This search aims to find which of 8 crystals that contain lithium reaches a minimum direct gap of 1.52 eV, to within 0.20 eV. The calculations use PBE in VASP, one crystal after another. The table below gathers the volume per atom of each candidate, taken from earlier calculations.

```
candidate           volume per atom (Å³)
Ba2NaLiBi2 (P-62m)                  36.1
LiCl (zinc blende)                  20.9
Li2Be2GeS (P4mm)                    13.9
LiNiClO6 (P312)                     10.0
Ba2NaLiSb2 (P-62m)                  34.4
Li8HfO6 (R-3)                        9.0
RbLiS (P6_3/mmc)                    25.6
Cs2LiInBr6 (Fm-3m)                  34.1
```

Among crystals that contain lithium, the volume per atom and the minimum direct gap tend to move in opposite directions in earlier results, so a larger volume per atom points to a smaller minimum direct gap. This helps decide where to look. The search starts with RbLiS, which gives 2.39 eV. Since the value is above the target, the search moves to a crystal with a larger volume per atom, namely Cs2LiInBr6 (34.1 Å³), which gives 1.57 eV. The result sits close enough to the target to settle the matter, and the search ends with this crystal after two runs.